**Band gap of SrTaNO2 (I4/mcm) as a function of biaxial strain in the (001) plane**

At which biaxial strain in the (001) plane does the band gap of SrTaNO2 (I4/mcm) reach 0.795 eV, within 0.020 eV? We answer this with calculations using PBEsol in GPAW 26.7.0. The available settings are -2.4, -1.2, 0, +1.2 and +2.4 %. Values between them cannot be run.

We start at +2.4 %. The result is 0.524 eV.

The result of the first run, made at the edge of the range of settings, was below the target. This leaves settings on one side only. Of these, 0 % is run next, with the result 0.783 eV. The result meets the target of 0.795 eV within the tolerance. The search stops here.